Among 12 crystals that contain rubidium, we look for a volume per atom of 28.1 Å³, within 0.9 Å³. Calculations with PBEsol in VASP handle one candidate at a time. The mean atomic mass of each candidate is known in advance, as the table shows:

| candidate | structure | mean atomic mass (u) |
|---|---|---|
| Rb2Pt3Se4 | Fmmm | 119.1 |
| Cs2RbAsBr6 | Fm-3m | 90.6 |
| Rb2AgPO4 | P2_1/m | 46.7 |
| Rb2AlGaO4 | F-43m | 41.5 |
| RbLiAu2 | P4/mmm | 121.6 |
| CsRbSnI5Cl | Imm2 | 111.9 |
| Rb2InAgBrCl5 | I4mm | 65.1 |
| RbSmS2 | R-3m | 75.0 |
| RbN3 | P4/mmm | 31.9 |
| Rb2ScTlCl6 | P4/mmm | 63.3 |
| RbZnH3 | cubic perovskite | 30.8 |
| Rb2NaYCl6 | Fm-3m | 49.6 |

For crystals that contain rubidium, the mean atomic mass and the volume per atom tend to rise together. Earlier results show that a higher mean atomic mass mostly means a larger volume per atom. The search follows that hint. The search opens with Cs2RbAsBr6. Its volume per atom is 39.0 Å³. This is above the target. A candidate with a lower mean atomic mass should help, and Rb2AgPO4 has one, at 46.7 u. Its result is 16.3 Å³. Following a straight line through the last two points leads to a mean atomic mass of about 69.5 u. Among the remaining crystals, Rb2InAgBrCl5 is closest, at 65.1 u. It yields 28.1 Å³. This crystal is the one the search was looking for.